**Which of the crystals that contain tantalum has the wanted elastic constant C33**

Among 9 crystals that contain tantalum, we look for one whose elastic constant C33 is 721.03 GPa, to within 5.00 GPa. Each candidate is calculated separately with MACE-MPA-0, using MACE.

The table below summarizes the volume per atom of each candidate, taken from earlier calculations.

| candidate | structure | volume per atom (Å³) |
|---|---|---|
| TaMoC2 | P4/mmm | 10.9 |
| SrCaTa2O6 | P4/mmm | 13.2 |
| Ta3Nb3C2S4 | P-3m1 | 14.5 |
| TiTa3Ru2 | P4/mmm | 16.4 |
| ZrTaSiC | P4/mmm | 15.1 |
| Ta4Al3C6 | P6_3/mmc | 11.2 |
| TaAl2Rh | P4/mmm | 15.2 |
| ZrTaGe2 | P4/mmm | 18.9 |
| Na2TaBiO6 | P4/mmm | 13.7 |

Among crystals that contain tantalum, a larger volume per atom has mostly gone together with a lower elastic constant C33 in earlier results. This helps us decide which candidate to try next.

For TaAl2Rh, the first crystal we calculate, the elastic constant C33 is 191.29 GPa. The result is below the target. We therefore choose a candidate with a smaller volume per atom, namely Ta4Al3C6 at 11.2 Å³, and obtain 371.73 GPa. That lies below the target, so we look for a smaller volume per atom. The choice is TaMoC2, whose volume per atom is 10.9 Å³, and the result is 722.06 GPa. With 722.06 GPa, TaMoC2 meets the target of 721.03 GPa. In total, three runs were needed.